Aim: the strain along [0001] under uniaxial stress that brings the volume per atom of TaWMoN3 (R3) to 10.13 Å³, within 0.01 Å³. Method: PBEsol in Quantum ESPRESSO 7.5. The protocol allows runs at -0.75, 0, +0.75 and +1.5 % and at no other settings.

At 0 %, the first calculation yields 10.10 Å³. The result so far is too low. Since stretching a crystal usually gives it more volume, I move to +1.5 %, which gives 10.17 Å³.

A straight line through the last two runs reaches the target at about +0.64 %. The nearest available setting is +0.75 %, which gives 10.13 Å³. This is close enough to 10.13 Å³, so no further run is needed.